The question is which of 12 crystals of space group Pnma has a volume per atom of 16.528 Å³, within 0.400 Å³. The volume per atom is calculated with rev-vdW-DF2 in VASP, for one candidate at a time. The table below lists the mean atomic mass of each candidate. These values are already known.

<table>
<tr><th>candidate</th><th>mean atomic mass (u)</th></tr>
<tr><td>SbSBr</td><td>78</td></tr>
<tr><td>GeO</td><td>44</td></tr>
<tr><td>SnO</td><td>67</td></tr>
<tr><td>SnSe</td><td>99</td></tr>
<tr><td>PbHClO</td><td>65</td></tr>
<tr><td>PtSi</td><td>112</td></tr>
<tr><td>SnTe</td><td>123</td></tr>
<tr><td>Sb2Se3</td><td>96</td></tr>
<tr><td>BiSBr</td><td>107</td></tr>
<tr><td>GeSnO2</td><td>56</td></tr>
<tr><td>BiSCl</td><td>92</td></tr>
<tr><td>SnS</td><td>75</td></tr>
</table>

Earlier results for crystals of space group Pnma show that those with a higher mean atomic mass mostly have a larger volume per atom. This guides the choice. First, SnS is calculated. The result is 24.646 Å³. This is too high. So the next candidate should have a lower mean atomic mass. It is GeO, with a mean atomic mass of 44 u. It gives 16.111 Å³. This falls short of the target. The next crystal, PbHClO, has a higher mean atomic mass of 65 u. Its result is 17.381 Å³. A linear estimate from the last two results places the target near a mean atomic mass of 51 u. The closest remaining candidate is GeSnO2 (56 u). It gives 16.554 Å³. The value is close enough to 16.528 Å³. This crystal is therefore the answer.